The aim is to find, among 12 crystals of space group R-3m, one with a linear thermal expansion coefficient at 300 K of 13.53 ×10⁻⁶/K, within 0.70 ×10⁻⁶/K. Candidates are calculated one after another with PET-OMAD-S in UPET 0.3.1.

Previous calculations provide the shear modulus for all candidates:

| candidate | shear modulus (GPa) |
|---|---|
| NaScO2 | 73 |
| CsBiS2 | 23 |
| YHf2B6 | 192 |
| CdGeN2 | 73 |
| Sc2ZrB6 | 191 |
| CaSi2 | 44 |
| RbScS2 | 32 |
| Y2MgB6 | 131 |
| NaYS2 | 32 |
| Ti2TaB6 | 236 |
| LiCoO2 | 89 |
| Li3Al2 | 32 |

Among crystals of space group R-3m, a higher shear modulus mostly goes with a smaller linear thermal expansion coefficient at 300 K, according to earlier results. The search uses this as a guide.

CsBiS2 is calculated first. The result is 21.47 ×10⁻⁶/K.

That is too high, so the next candidate has a higher shear modulus: LiCoO2, with 89 GPa. It gives 12.67 ×10⁻⁶/K.

Too low. The search moves to a lower shear modulus and takes NaScO2 (73 GPa). Its result is 13.85 ×10⁻⁶/K.

That matches the target of 13.53 ×10⁻⁶/K, so this is the crystal sought. The search stops here.